# The pressure required for a prescribed volume per atom in Ba2TaBiO6 (R-3)

This search targets a volume per atom of 14.0 Å³ (within 0.1 Å³) for Ba2TaBiO6 (R-3) by varying the pressure. All runs use PET-MAD-S 1.6 in UPET. I could only run calculations at 0, 5, 10, 15 and 20 GPa, so the answer is restricted to these settings.

My first run, at 10 GPa, gives 14.7 Å³. At this point my result was too high. It is known that pressure lowers the volume per atom, so the next setting I chose was 15 GPa, and it yielded 14.3 Å³.

The last two runs, joined by a straight line, put the target at roughly 18.8 GPa. At 20 GPa, the nearest available setting, I find 14.0 Å³. This matches the target of 14.0 Å³ within the tolerance, so I stopped the search after three runs.